Calculations with UPET 0.3.1 at the PET-OMAD-S level were used to find the biaxial strain in its plane for which the film height of GeP (single layer) lies within 0.01 Å of 4.84 Å. Only a fixed set of settings could be run, namely 0, +0.75, +1.5 and +2.25 %.

At +2.25 %, the first calculation yielded 4.82 Å. Since the first result, taken at the outermost setting, was too low, only one direction was left to explore. The next run used +0.75 % and returned 4.88 Å. A linear estimate from the last two results puts the target near +1.75 %. I used the closest available setting, +1.5 %, which gave 4.85 Å. This falls within the tolerance, and the search was complete.